## Finding the biaxial strain in the (001) plane that gives Ta3VO10 (Amm2) a target strain normal to the plane

The question is at which biaxial strain in the (001) plane the strain normal to the plane of Ta3VO10 (Amm2) reaches -0.9 %, within 0.1 %. I answered it with PET-OMAD-S calculations in UPET 0.3.1. I can only run the calculations at -1.6, -0.8, +0.8 and +1.6 %, so the answer has to come from one of those settings.

I started at +0.8 % and got -0.5 %.

The current value is too high. I went to +1.6 % because a crystal that is stretched in a plane usually gets thinner across it, and that run returned -1.1 %. Neither +0.8 % nor +1.6 % is within the tolerance, although -0.9 % lies between their results and there is no setting in between. +1.6 % is the closest, giving -1.1 %. Linear interpolation gives about +1.33 % for the target.